The runs below search 11 films that contain oxygen for one whose electron affinity is 3.89 eV, allowing 0.20 eV either way. Each run covers one candidate and uses HSE06@PBE in GPAW. Before these calculations, all structures were relaxed with a different method, PBE. Earlier calculations give the band gap for every candidate, as shown in the following table.

```
candidate       crystal structure    film  band gap (eV)
MgZn2O3(010)                 Imm2   4.9 Å          3.512
ZnCdO2(010)                Pmc2_1  12.1 Å          1.647
Sr2ZrHfO6(001)             P2_1/c   8.8 Å          5.103
HfO2(010)                  Pca2_1   5.1 Å          5.170
SiO2(10-10)                P3_121   7.2 Å          3.902
LaBO3(010)                 P2_1/m   7.7 Å          6.095
Ba2YTaO6(110)               Fm-3m   9.0 Å          3.743
Li2CO3(001)                  C2/c  11.5 Å          6.805
GeO2(001)                  rutile   7.3 Å          1.992
Y2SO2(11-20)                P-3m1   7.6 Å          3.725
HfCdO3(001)                  C2/m  21.2 Å          3.975
```

Among films that contain oxygen, earlier results suggest that the electron affinity mostly falls as the band gap rises. The search uses this to choose the next candidate.

The first candidate is ZnCdO2(010), and its electron affinity comes out as 5.24 eV. Too high, so the next choice is MgZn2O3(010), whose band gap is larger (3.512 eV). The result is 3.83 eV. The search stops here, since this crystal is the one that was looked for.